### Finding the right share of Cu replaced by Zn for the volume per atom of CaCu5 (P6/mmm)

We looked for the share of Cu replaced by Zn that brings the volume per atom of CaCu5 (P6/mmm) to 16.26 Å³, with a tolerance of 0.10 Å³, using PBEsol in VASP. Our choice was restricted to the settings we could actually run, which were 0, 20, 60, 80 and 100 %.

The first run, at 0 %, gives 14.55 Å³. The value from the first run, at the extreme setting, was too low. With only one direction left to go, we moved on to 60 %. This run gave 15.85 Å³. Drawing a straight line through the last two results puts the target near 79 %, so we ran the closest available setting, 80 %, and got 16.31 Å³. That lies within the tolerance of the target, so no more runs are needed.